## Which of the crystals of space group I-4m2 reaches the wanted band gap

Task: among 15 crystals of space group I-4m2, find one whose band gap is 2.53 eV, within 0.20 eV. The band gap comes from LDA calculations in Quantum ESPRESSO, done one at a time. Before these calculations, the structures had been relaxed with r2SCAN. The mean atomic mass is already known for every candidate:

<table>
<tr><th>candidate</th><th>mean atomic mass (u)</th></tr>
<tr><td>Si5C</td><td>25.4</td></tr>
<tr><td>HfMoCN</td><td>75.1</td></tr>
<tr><td>Ti2SiGeO8</td><td>27.0</td></tr>
<tr><td>ScTaO4</td><td>48.3</td></tr>
<tr><td>SiGeSn2O8</td><td>38.8</td></tr>
<tr><td>KScF4</td><td>26.7</td></tr>
<tr><td>Y2H2C</td><td>38.4</td></tr>
<tr><td>Si4SnC5</td><td>29.1</td></tr>
<tr><td>KInF4</td><td>38.3</td></tr>
<tr><td>WMoN</td><td>97.9</td></tr>
<tr><td>Si7Sn3</td><td>55.3</td></tr>
<tr><td>KAlF4</td><td>23.7</td></tr>
<tr><td>ScTaSiGeO8</td><td>37.9</td></tr>
<tr><td>KGaF4</td><td>30.8</td></tr>
<tr><td>In2GeS4</td><td>61.5</td></tr>
</table>

The search relies on a trend seen in earlier results for crystals of space group I-4m2. Those with a higher mean atomic mass mostly have a smaller band gap. For a start, KInF4 is taken. Its band gap is 3.85 eV. Too high. The search moves to a higher mean atomic mass and takes ScTaO4 (48.3 u). Its result is 2.67 eV. That matches the target of 2.53 eV, so this is the crystal sought. The search stops here.